Among 12 gallium-doped crystals that contain cadmium, I look for one whose substitution energy is 0.5 eV within 0.1 eV. Each candidate gets its own PET-MAD-S 1.6 calculation in UPET.

The change in volume per atom of each candidate is known from earlier calculations and is listed below.

\begin{tabular}{lrrr}
\hline
candidate & crystal structure & defect & change in volume (\%) \\
\hline
MgZn4CdO6 & P3m1 & Ga-doped, cell of 36 atoms & -0.4 \\
Zn2CdO3 & P3m1 & Ga-doped, cell of 36 atoms & -2.4 \\
Cd3HgSe4 & P3m1 & Ga-doped, cell of 32 atoms & -1.0 \\
HgCdSe2 & P3m1 & Ga-doped, cell of 36 atoms & -0.9 \\
ZnCdHgTe3 & P3m1 & Ga-doped, −2.4\% biaxial strain in the (0001) plane, cell of 24 atoms & -0.6 \\
LiCd5O3F5 & R3m & Ga-doped, cell of 28 atoms & -4.7 \\
Cd & hcp & Ga-doped, cell of 36 atoms & -0.6 \\
CdS & wurtzite & Ga-doped, cell of 36 atoms & -1.3 \\
CdSnSe2 & P4/mmm & Ga-doped, cell of 32 atoms & 0.1 \\
Cd5HgO6 & C2/m & Ga-doped, cell of 36 atoms & -1.2 \\
Li2CdAu & Heusler & Ga-doped, cell of 32 atoms & -1.1 \\
MgCdHgS3 & P3m1 & Ga-doped, cell of 24 atoms & -2.2 \\
\hline
\end{tabular}

In earlier results for gallium-doped crystals that contain cadmium, the substitution energy was mostly higher when the change in volume per atom was larger. This guides the search.

1. The first candidate is Ga-doped Li2CdAu, with a substitution energy of 0.1 eV.
2. Too low, so I move to a larger change in volume per atom and pick Ga-doped ZnCdHgTe3 (−0.6 %). The result is −0.5 eV.
3. The rule of thumb fails for Ga-doped ZnCdHgTe3: its result is further from the target. So the change in volume per atom does not settle it, and I keep searching. To raise the value, Ga-doped CdSnSe2 (change in volume per atom 0.1 %, so larger) is tried: 0.4 eV.

This crystal meets the target, and I end the search.